Search for the biaxial strain in the (001) plane that yields a target band gap in GaN (zinc blende)

This search addresses the biaxial strain in the (001) plane at which GaN (zinc blende) attains a band gap of 2.768 eV (tolerance 0.020 eV), using VASP at the G0W0@PBE level. Prior to these calculations, all structures were relaxed with PBEsol. Calculations were restricted to -2.4, -1.2, 0, +1.2 and +2.4 %.

The search is started at +2.4 %, where 2.597 eV is obtained. The value from the first run at an extreme setting was found to be too low, which left settings on one side only. +1.2 % was taken next and gave 2.762 eV. This result is within the tolerance, so the search was concluded.